Among 14 crystals that contain indium, one is sought whose mean nearest-neighbour distance equals 2.467 Å within 0.040 Å. Each candidate is calculated in turn with SevenNet-l3i5 in SevenNet 0.13.0. Each candidate's mean atomic mass is known beforehand and appears in the following table.

```
candidate          mean atomic mass (u)
InBi (P4/nmm)                       162
GaIn3P4 (P-43m)                      67
ScAlIn2N4 (Cm)                       45
AlInO3 (Cc)                          38
InSe (rock salt)                     97
InAu2 (P6_3/mmc)                    170
ScIn3O6 (Cm)                         49
In2NiCu2Ag3 (R3m)                    92
Ga5InN6 (Cm)                         46
Y3AlInN5 (Imm2)                      48
In4As3P (Cmmm)                       89
Al3InP4 (P-43m)                      40
Ga2In3P5 (C2)                        64
Ga3InN4 (P-4m2)                      48
```

The choice is guided by earlier results for crystals that contain indium, in which a higher mean atomic mass was mostly accompanied by a larger mean nearest-neighbour distance. Starting with Ga3InN4, the search obtains a mean nearest-neighbour distance of 2.005 Å. The result lies below the target, so the search turns to In2NiCu2Ag3, whose mean atomic mass of 92 u is higher. Its calculated value is 2.676 Å. Because the last result is too high, the search moves to a crystal with a lower mean atomic mass, namely GaIn3P4 (67 u). The result is 2.478 Å. Since this result is within the tolerance of the target value, the search among the candidates is complete.